We search for the strain along [010] under uniaxial stress that sets the volume per atom of Hf3NbO8 (Amm2) to 10.62 Å³ within 0.01 Å³. Each run uses PBEsol in VASP. Calculations are available only at -3, -2, -1 and 0 %.

We begin with 0 %, which gives 10.68 Å³. The current result is too high. It is known that stretching a crystal usually gives it more volume. This points to −2 %, which yields 10.61 Å³. The target, 10.62 Å³, is thus met within the tolerance. In total the search took two runs.